### The band gap of crystals that contain indium: a search for a target value

Our goal is a band gap of 3.567 eV, within 0.100 eV, and the candidates are 10 crystals that contain indium. Each is calculated separately with HSE06 using VASP 6.6.1. It should be kept in mind that the geometries come from a prior relaxation with LDA. The following table gives the known mean atomic mass of each candidate.

```
candidate,structure,mean atomic mass (u)
In2CO,P-6m2,64.41
InAs,zinc blende,94.87
ScAlGaInO6,R3,35.25
ScGa2InO6,P-6m2,39.52
AlInP2,R3m,50.94
In2SbP,P-4m2,95.59
GaInS3,R3c,56.14
InAlN2,P3m1,42.45
AlIn3O6,R3,46.74
ScAlInN3,P3m1,38.13
```

Since earlier results for crystals that contain indium show that a higher mean atomic mass mostly goes with a smaller band gap, the mean atomic mass of each candidate serves as a guide in choosing which one to try. We start with GaInS3, for which the calculation gives 1.601 eV. That result is too low, so a crystal with a lower mean atomic mass comes next: ScAlGaInO6, whose mean atomic mass is 35.25 u. It gives 5.170 eV. The linear estimate based on the two most recent results is a mean atomic mass of about 44.63 u. AlIn3O6 comes closest among the remaining crystals, at 46.74 u, and gives 3.659 eV. This crystal is therefore the one the search was looking for.